The aim was to find, among 11 crystals of space group I-42d, a crystal with an elastic constant C11 of 93.38 GPa within 4.00 GPa. Calculations used r2SCAN in VASP 6.6.1, one candidate after another. We list below the mean nearest-neighbour distance of each candidate. The values come from earlier calculations.

| candidate | mean nearest-neighbour distance (Å) |
|---|---|
| CuSbN2 | 2.043 |
| AlAuTe2 | 2.667 |
| AlCuTe2 | 2.597 |
| Cd2SeS | 2.578 |
| InCuTe2 | 2.645 |
| Hg2TeS | 2.652 |
| MgTiN2 | 1.970 |
| AlCuSe2 | 2.407 |
| AlAgS2 | 2.333 |
| CdSnAs2 | 2.634 |
| Mg2TeS | 2.549 |

Among crystals of space group I-42d, a larger mean nearest-neighbour distance mostly goes with a lower elastic constant C11, according to earlier results. This trend guided the search.

The first candidate is AlCuTe2. Its elastic constant C11 is 79.82 GPa. The result falls short of the target. Mg2TeS, with its smaller mean nearest-neighbour distance of 2.549 Å, gives 61.11 GPa. Mg2TeS does not follow the rule of thumb, since its result lies further from the target. The mean nearest-neighbour distance is not the only factor. To raise the result, we chose AlCuSe2, whose mean nearest-neighbour distance is smaller (2.407 Å). This gives 97.18 GPa. The result is within the tolerance, so the search ends with this crystal after three runs.